The question for YSc2N3 (I4/mmm) is at which biaxial strain in the (001) plane its volume per atom reaches 12.533 Å³, within 0.030 Å³. We are answering it with PBEsol calculations in VASP 6.6.1. Only 0, +0.8, +1.6 and +2.4 % are open to us as settings for the runs.

First up is the run at 0 %, which gives 12.318 Å³.

So far the result is too low. Since stretching a crystal usually gives it more volume, we moved to +1.6 % next, and that gave 12.620 Å³.

The linear estimate from the two most recent runs is about +1.14 %, so we went to the nearest available setting, +0.8 %. That gives 12.467 Å³.

No setting meets the tolerance. The neighbours +0.8 % and +1.6 % bracket the target of 12.533 Å³, with +0.8 % nearer at 12.467 Å³. Drawing a straight line between their results, we would expect 12.533 Å³ at about +1.15 %.